Among 13 sheets that contain selenium, we look for one whose density of states near the Fermi level comes to 0.22 states/eV per atom, with a tolerance of 0.01 states/eV per atom. We compute the density of states near the Fermi level candidate by candidate, using PBE+D3(BJ) in VASP.

The following table shows the mean nearest-neighbour distance of the candidates, which earlier calculations provide.

```
candidate                      form  mean nearest-neighbour distance (Å)
VInSe4                     2 layers                                 2.51
Pt2TeSe3                   2 layers                                 2.57
HfSnSe4                    2 layers                                 2.69
TaWSeS3                single layer                                 2.45
ZrTeSe      turned 180°, Se over Se                                 2.75
Hf3TaSe8                   2 layers                                 2.64
TaSeS        turned 180°, Se over S                                 2.51
TaSbSe4                    2 layers                                 2.62
NbMoSeS3                   2 layers                                 2.44
TiTeSe                 single layer                                 2.61
Sc2Te2Se                   2 layers                                 2.82
Pt2Te2SeS                  3 layers                                 2.58
NbW3Te6Se2                 2 layers                                 2.68
```

Earlier results show a trend for sheets that contain selenium. When their mean nearest-neighbour distance is larger, their density of states near the Fermi level is mostly lower, so I let this guide the choice.

The search opens with TaSbSe4, which gives 0.30 states/eV per atom.

Since the last value is too high, the next candidate is HfSnSe4, with a larger mean nearest-neighbour distance of 2.69 Å. We obtain 0.22 states/eV per atom.

The search stops here, after two runs, because this crystal meets the target closely enough.